Among 13 films that contain zinc, one is sought whose ionisation energy equals 5.294 eV within 0.070 eV. Each candidate is calculated in turn with r2SCAN in the unnamed plane-wave code. The table below lists the band gap of each candidate, taken from earlier calculations.

```
candidate         crystal structure    film  band gap (eV)
ZnCdSe2(11-20)                 P3m1   6.2 Å           2.36
ZnCd3O4(010)                   C2/m   6.6 Å           0.17
BaSrZn2S2O2(010)               Amm2   5.8 Å           2.44
MgZnSe2(11-20)                 P3m1   8.3 Å           2.98
ZnSnSbAs(11-20)                 R3m   4.3 Å           0.86
TiZnO3(0001)                    R-3  18.4 Å           3.54
SrZnO2(010)                    Pnma   5.0 Å           1.51
ZnHg2TeS2(100)                 Imm2   6.4 Å           1.51
ZnCN2(110)                    I-42d   9.3 Å           3.60
ZnInAsTe(11-20)                 R3m   8.6 Å           1.42
HgZnTe2(11-20)                  R3m   6.7 Å           1.39
Mg3Zn2O5(001)                  Immm  15.1 Å           1.81
ZnGeO3(10-11)                   R-3   4.1 Å           2.84
```

Earlier results for films that contain zinc show that those with a larger band gap mostly have a higher ionisation energy. This guides the choice of candidates.

The search begins with ZnHg2TeS2(100), and the calculation gives 5.748 eV. The value exceeds the target. The next choice is ZnSnSbAs(11-20), which has a smaller band gap of 0.86 eV, and the calculation gives 5.098 eV. A straight line through the last two results places the target at a band gap of about 1.06 eV. Of the remaining candidates, HgZnTe2(11-20) comes nearest, with 1.39 eV, and it gives 5.294 eV. This crystal meets the target of 5.294 eV within the tolerance, and the search ends after three runs.